For YBiTe3 (R3m), the question is at which biaxial strain in the (0001) plane the minimum direct gap reaches 0.97 eV, within 0.01 eV. Calculations with PBE in CP2K 2026.2 answer it one run at a time. The crystal structures used here had been relaxed beforehand with a different method, PBE+D3(BJ). It helps to keep in mind that the calculations cover just -0.8, 0, +0.8 and +1.6 %, and nothing beyond these settings.

At 0 %, the starting point, the result is 0.92 eV. This falls short of the target. One result alone cannot tell us the direction to go, so we try -0.8 % next and get 0.97 eV. That result lies within the tolerance, and the search ends here, after two runs.